# Screening crystals that contain germanium for a crystal with a given elastic constant C11

Using AM05 in VASP 6.6.1, we calculate the elastic constant C11 of 10 crystals that contain germanium one by one until a value of 335.0 GPa, within 10.0 GPa, turns up.

We start from the mean nearest-neighbour distance of each candidate, known from earlier calculations:

```
candidate	structure	mean nearest-neighbour distance (Å)
GeSn	zinc blende	2.66
SiGe	R-3m	2.40
InGe	zinc blende	2.66
HfPdGe	half-Heusler	2.62
HfGeO4	I-4m2	1.94
CsGeI3	cubic perovskite	3.21
Mg2Ge	antifluorite	2.76
LiPd2Ge	Heusler	2.59
SiGe	zinc blende	2.41
RuGe	CsCl type	2.60
```

We choose candidates with one rule in mind: in earlier results for crystals that contain germanium, those with a larger mean nearest-neighbour distance mostly had a lower elastic constant C11. The first candidate is SiGe (R-3m), with an elastic constant C11 of 162.4 GPa. Because the result is too low, HfGeO4 is calculated next. Its mean nearest-neighbour distance of 1.94 Å is smaller, and it yields 335.6 GPa. The result is close enough to 335.0 GPa, so we have found the crystal we were after.